Among 9 sheets that contain bromine, one with an electron affinity of 4.180 eV is sought, within 0.060 eV. The candidates are calculated one by one with LDA in GPAW. For reference, the table gives the band gap of all candidates. The numbers are from earlier calculations.

| candidate | form | band gap (eV) |
|---|---|---|
| CdBr2 | parallel, Br over Br | 3.0 |
| TiBr2 | single layer | 0.3 |
| ZnBr2 | single layer | 3.4 |
| GaSBr | single layer | 1.3 |
| CrSBr | single layer | 0.3 |
| ZrBr2 | single layer | 0.6 |
| BiSBr | single layer | 1.5 |
| CuBr | single layer | 1.6 |
| MgBr2 | single layer | 4.8 |

Candidates are chosen with one trend in mind. In earlier results for sheets that contain bromine, those with a larger band gap mostly show a smaller electron affinity. Candidate one is MgBr2. Its calculated electron affinity is 2.647 eV. This is too low. So a crystal with a smaller band gap is next: CuBr, with 1.6 eV. It gives 3.802 eV. The linear estimate for the band gap is about 0.6 eV. Of the remaining crystals, ZrBr2 is closest, at 0.6 eV. The value is 3.877 eV. This lies below the target. Next is TiBr2, whose band gap is smaller, at 0.3 eV. Its result is 4.207 eV. This crystal reaches 4.180 eV within the tolerance. The search stops here.